### Adjusting the pressure to set the lattice parameter c of SiGe (C2/c)

For SiGe (C2/c), the aim was to find the pressure at which the lattice parameter c came to 6.830 Å, to within 0.003 Å. This was done by calculations with MACE-MPA-0, using MACE. No settings other than 0, 0.5, 1, 1.5 and 2 GPa could be used for the runs.

The value obtained in the first run, at 1 GPa, was 6.816 Å. Because pressure usually shortens the lattice parameters, and the value up to this point was too low, 0 GPa was taken as the next setting. It yielded 6.843 Å. A straight line through the last two runs reached the target at about 0.48 GPa. The nearest available setting was 0.5 GPa, which gave 6.829 Å. This lay within the tolerance of the target, and the search ended there after three runs.